**Target volume per atom of ZnTe (P6_422): scan in strain along [0001] under uniaxial stress**

Calculations with UPET at the PET-MAD-S 1.6 level are used to find the strain along [0001] under uniaxial stress at which ZnTe (P6_422) has a volume per atom of 26.10 Å³ ± 0.01 Å³. No runs are provided outside the set 0, +0.75, +1.5 and +2.25 %.

The first run, at 0 %, gives 25.95 Å³. The current value is too low. Since stretching a crystal usually gives it more volume, the next setting is +0.75 %, which gives 26.03 Å³. A straight line through the last two runs reaches the target at about +1.41 %. The nearest available setting is +1.5 %, which gives 26.10 Å³. With 26.10 Å³ at +1.5 %, the target of 26.10 Å³ is met after three runs.